## Crystals of space group P-6m2: screening by density

This entry searches 12 crystals of space group P-6m2 for a density of 10.0 g/cm³ within 0.3 g/cm³. Each candidate is calculated in turn with MACE-MPA-0 in MACE.

Candidates listed with their known mean atomic mass:

```
candidate   mean atomic mass (u)
Nb2MoN3                     54.0
VCrMo2N4                    43.9
Ni2SnBi                    111.3
Ta3Mn3Sn2                  118.1
CdAu2Ru2Ge                 130.2
Lu2Sc2Si3                   74.9
TiAu                       122.4
MgCo6P4                     45.6
Ti4AlInP2                   49.4
NbCuAg2O4                   54.5
Cs6IClO2                    99.2
MnZnAl9Mo                   38.3
```

Within crystals of space group P-6m2, earlier data link a higher mean atomic mass with a higher density in most cases. This guides the choice, and the rule is not applied beyond crystals of space group P-6m2.

A first calculation for Cs6IClO2 yields 4.0 g/cm³. The result falls short of the target. Next is CdAu2Ru2Ge, whose mean atomic mass is higher at 130.2 u, and it gives 13.2 g/cm³. By linear estimate from the last two results, the target lies near a mean atomic mass of 119.4 u. The closest remaining candidate, Ta3Mn3Sn2 at 118.1 u, gives 11.4 g/cm³. A straight line through the last two results puts the target at a mean atomic mass of about 108.7 u. Ni2SnBi comes nearest among those left (111.3 u) and gives 9.8 g/cm³. This matches the target of 10.0 g/cm³ within the tolerance, so the crystal is the one looked for.